Problem: from 12 films with (100) faces, find a crystal with an ionisation energy of 6.1 eV (tolerance 0.2 eV). The ionisation energy is computed with PBEsol in SIESTA for one candidate at a time. All calculations used structures previously relaxed with r2SCAN.

Values of band gap, known from earlier calculations, are as follows for each candidate.

| candidate | crystal structure | film | band gap (eV) |
|---|---|---|---|
| Li2GePbS4(100) | I-42m | 6.5 Å | 1.908 |
| Al5As3P2(100) | I-4m2 | 4.0 Å | 2.052 |
| Al2Ga3Sb5(100) | Imm2 | 4.3 Å | 1.239 |
| Pb2SeS(100) | P4/nmm | 8.6 Å | 1.105 |
| Cu2GeSe3(100) | Imm2 | 4.0 Å | 0.806 |
| CO2(100) | P4_12_12 | 4.0 Å | 4.681 |
| Sc2O3(100) | C2/m | 22.5 Å | 3.682 |
| SiC(100) | Pmma | 9.0 Å | 0.240 |
| Cu2GeS3(100) | Imm2 | 3.7 Å | 1.062 |
| GeO2(100) | rutile | 4.4 Å | 2.642 |
| La2BiN(100) | P4/nmm | 4.8 Å | 0.779 |
| Sc3Al2N5(100) | C2/m | 17.6 Å | 0.817 |

Earlier results for films with (100) faces show that those with a larger band gap mostly have a higher ionisation energy. This guides the choice of candidates. First, Pb2SeS(100) is calculated, with an ionisation energy of 4.5 eV. A candidate with a larger band gap should bring the value up. The next one is GeO2(100), whose band gap is 2.642 eV, and it gives 8.5 eV. From a linear estimate, the target corresponds to a band gap of roughly 1.720 eV. We therefore calculate Li2GePbS4(100), whose band gap of 1.908 eV is nearest to this, and obtain 6.2 eV. Since this value is within the tolerance of the target, the crystal is the one sought, found after three runs.